This problem asks for the pressure that brings the lattice parameter c of RuO2 (rutile) to 3.0810 Å, within 0.0005 Å. Each run is a PBEsol calculation in the unnamed code. Calculations can be carried out only at the following settings: 0, 1.5, 3 and 6 GPa.

The search begins at 0 GPa, where the result is 3.0916 Å. The result so far is too high, and since pressure usually shortens the lattice parameters, the setting 3 GPa is the appropriate next step. It gives 3.0863 Å. Drawing a straight line through the last two points puts the target near 6.0 GPa. The next run is therefore made at 6 GPa, the nearest available setting, and gives 3.0811 Å. This result is acceptable within the tolerance, which ends the search.